The task is to find the biaxial strain in the (10-10) plane at which the mean nearest-neighbour distance of Nb2CN (P-3m1) reaches 2.189 Å, within 0.001 Å. This is answered by calculations with PBEsol in VASP. Runs are possible at -0.75, 0, +0.75 and +1.5 %, and at no intermediate or other setting.

The search begins at 0 %, where the result is 2.185 Å. The current value is too low. It is known that stretching a crystal usually moves its atoms apart, so the search continues with +0.75 %, which yields 2.187 Å. Taking the last two runs and assuming a straight line, the target is expected near +1.50 %. The nearest possible setting is +1.5 %, and it gives 2.189 Å. The target is thus met within the tolerance, and the search concludes after three runs.